To find a maximum zone-centre phonon frequency without LO shift of 869 cm⁻¹, within 10 cm⁻¹, among 11 crystals that contain cadmium, we evaluate the candidates one at a time with PBE in SIESTA. The table below collects the bulk modulus of every candidate, taken from earlier calculations.

```
candidate   structure  bulk modulus (GPa)
Li2LaCd       Heusler                  36
ZnCdW2O8           P2                 114
Ca4Li2CdAg       R-3m                  27
Zn4CdS5         I-4m2                  76
CdS          wurtzite                  61
CdHgS2         P4/mmm                  71
CdPbTe2          C2/m                  46
Cd7Ge          P4/mmm                  59
SrCdPCl          Pmm2                  38
YCd4AsO4       P4/mmm                  82
BaCd3S4         Pm-3m                  58
```

For crystals that contain cadmium, earlier results link a higher bulk modulus to a higher maximum zone-centre phonon frequency without LO shift in most cases, and the search relies on this link.

First in line is BaCd3S4, with a calculated maximum zone-centre phonon frequency without LO shift of 318 cm⁻¹. Since the value is too low, the search moves to ZnCdW2O8, whose bulk modulus is higher at 114 GPa. Its result is 869 cm⁻¹. This meets the target of 869 cm⁻¹, so this crystal is the one sought.